Worked example: searching point defects in crystals that contain zinc for a given maximum gap near the Fermi level

The task is to find, among 13 point defects in crystals that contain zinc, a crystal whose maximum gap near the Fermi level is 1.83 eV within 0.10 eV. Each candidate is computed in turn with HSE06 in the unnamed code. Before starting, we collect the distance to the site's neighbours of each candidate from earlier calculations in a table.

| candidate | crystal structure | defect | mean distance to neighbours (Å) |
|---|---|---|---|
| ZnSnP2 | I-42d | 25% Br | 2.89 |
| ZnAg2SiS4 | Pc | O-doped, cell of 32 atoms | 2.32 |
| ZnAg2SnS4 | I-42m | Se-doped, cell of 32 atoms | 2.59 |
| TiZnO3 | R3c | P-doped, cell of 40 atoms | 2.36 |
| Cu2ZnSnSe4 | I-4 | W-doped, cell of 40 atoms | 2.44 |
| ZnS | P6_3mc | Se-doped, cell of 48 atoms | 2.43 |
| ZnSiO3 | R-3 | 12.5% Sn | 2.02 |
| Zn2GeSnAs4 | I-4 | Si-doped, cell of 40 atoms | 2.39 |
| BaZn2O3 | Immm | 10% In | 2.15 |
| ZnGeP2 | I-42d | Ga-doped, cell of 40 atoms | 2.38 |
| Zn3N2 | Ia-3 | P-doped, cell of 40 atoms | 2.37 |
| ZnAg2I4 | Pmn2_1 | Ga-doped, cell of 28 atoms | 2.82 |
| Ca3Zn2Cu2P4 | P-3m1 | Sb-doped, cell of 33 atoms | 2.53 |

Among point defects in crystals that contain zinc, earlier results show that the maximum gap near the Fermi level is mostly smaller where the distance to the site's neighbours is larger. This rule guides the search. We begin with Si-doped Zn2GeSnAs4 and obtain 0.94 eV. To bring the value up, the next candidate has a smaller distance to the site's neighbours: BaZn2O3 with 10% In (2.15 Å). It returns 2.67 eV. Next, a linear estimate gives a distance to the site's neighbours of about 2.27 Å, and O-doped ZnAg2SiS4, with 2.32 Å, is the closest candidate left. It gives 2.89 eV. Here the rule of thumb fails: O-doped ZnAg2SiS4 lies further from the target, so more than distance to the site's neighbours matters. The search proceeds. To bring the value down, Ga-doped ZnGeP2 is calculated (distance to the site's neighbours 2.38 Å, larger): 1.88 eV. With this crystal the search ends after four runs.